The target is a lattice parameter a of 4.41 Å, within 0.04 Å. There are 10 crystals with the cubic perovskite structure to choose from. Each is calculated in turn with PBE in VASP 6.6.1.

The following table lists the candidates with their mean atomic mass, known beforehand.

| candidate | mean atomic mass (u) |
|---|---|
| RuWAs3 | 101.9 |
| YHfF3 | 64.9 |
| NaWF3 | 52.8 |
| CuBiH3 | 55.1 |
| SmAuSe3 | 116.8 |
| ZrPdTe3 | 116.1 |
| KFeF3 | 30.4 |
| BaZrO3 | 55.3 |
| CaTiSe3 | 65.0 |
| SmGaTe3 | 120.6 |

We choose candidates using a trend in earlier results for crystals with the cubic perovskite structure. In these, the lattice parameter a is mostly larger when the mean atomic mass is higher.

1. The first candidate is SmAuSe3. Its lattice parameter a comes out at 5.06 Å.
2. The result is above the target. The next choice is CaTiSe3, with a lower mean atomic mass of 65.0 u. It gives 4.99 Å.
3. Too high. A crystal with a lower mean atomic mass is next. KFeF3 has 30.4 u and gives 4.16 Å.
4. This is under the target. Next is NaWF3, with a higher mean atomic mass of 52.8 u. The result is 4.07 Å.
5. The result for NaWF3 went the wrong way. The mean atomic mass is clearly not the only factor. The search goes on. Since the value is too low, we move to a higher mean atomic mass. The candidate is YHfF3 (64.9 u), which gives 4.40 Å.

This matches the target of 4.41 Å. The search stops with this crystal.